Searching among crystals of four elements for a prescribed mean nearest-neighbour distance

The question is which of 15 crystals of four elements has a mean nearest-neighbour distance of 2.652 Å, to within 0.040 Å. The mean nearest-neighbour distance is calculated for one candidate at a time with GPAW 26.7.0 at the PBEsol level.

The following table lists the known mean atomic mass of all candidates.

| candidate | structure | mean atomic mass (u) |
|---|---|---|
| AlGaCu2Te4 | Pc | 92 |
| Zn2SnTe2Se | P-3m1 | 97 |
| CrW2MoO12 | Pmm2 | 44 |
| WSnTe3Se | C2/m | 127 |
| MgZn2CdSe4 | Cm | 73 |
| Sr2HfTiO6 | Amm2 | 50 |
| YAg2Te2F | Cmmm | 96 |
| Zn3Hg3Se2S4 | P3m1 | 90 |
| LaAgSeO | P3m1 | 85 |
| Sr2CoMoO6 | Fm-3m | 43 |
| Na3Li3CdBr8 | C2/m | 56 |
| Fe2SbAsS2 | P-1 | 62 |
| Hf2Si3GeN8 | Pm | 45 |
| YScBN3 | P3m1 | 31 |
| AlInAsP | Pmn2_1 | 62 |

For crystals of four elements, previous results indicate that the mean nearest-neighbour distance tends to be larger when the mean atomic mass is higher. This tendency informs which candidate is tried.

First in line is Sr2CoMoO6, with a calculated mean nearest-neighbour distance of 2.094 Å.

As the result falls short of the target, the next candidate should have a higher mean atomic mass. LaAgSeO, with 85 u, yields 2.432 Å.

Being too low, the result points towards a higher mean atomic mass. The choice falls on Zn2SnTe2Se (97 u), which gives 2.814 Å.

On a linear estimate from the last two results, the target corresponds to a mean atomic mass of roughly 92 u. The closest remaining candidate is AlGaCu2Te4, at 92 u, which yields 2.567 Å.

The value lies below the target, and YAg2Te2F, whose mean atomic mass of 96 u is higher, is tried next. The result is 2.683 Å.

This is the crystal that was sought, and the search ends after five runs.